We sought the biaxial strain in the (110) plane at which the volume per atom of Y3InC (Pm-3m) reached 22.95 Å³ to within 0.09 Å³, using PET-OMat-S calculations in UPET 0.3.1. The available runs covered -2.4, -1.2, 0, +1.2 and +2.4 % and no other settings.

We started at 0 %, which gave 23.83 Å³. Because stretching a crystal usually gives it more volume, and the value so far was too high, we moved to -1.2 %. It gave 23.38 Å³. A straight line through the last two runs reached the target at about -2.3 %. The nearest available setting was -2.4 %, which gave 22.94 Å³. The value was within the tolerance, which ended the search.